Search over biaxial strain in the (0001) plane for a target isotopically pure lattice thermal conductivity at 300 K in MgCO3 (R-3c)

For MgCO3 (R-3c) we set out to find the biaxial strain in the (0001) plane at which its isotopically pure lattice thermal conductivity at 300 K reaches 15.9 W/(m K), within 0.1 W/(m K), by calculation with PBEsol in VASP. Only the settings -1, -0.5, 0, +0.5 and +1 % were available for runs, and no values between them have been computed.

Our starting point was 0 %, where the calculation gave 16.4 W/(m K). That was higher than wanted, but one run could not show which way to go, so we probed at −1 % as well and found 17.2 W/(m K).

Drawing a straight line through the two most recent results puts the target near +0.62 %. We therefore chose +0.5 %, which is as close as the settings allow, and found 15.9 W/(m K). That is close enough to the target of 15.9 W/(m K), and no further runs were needed.

The following table gathers the runs covered so far and keeps them in the order in which they were done.

```
strain (%)  lattice thermal conductivity at 300 K, single isotopes (W/(m K))
0                                                                       16.4
−1                                                                      17.2
0.5                                                                     15.9
```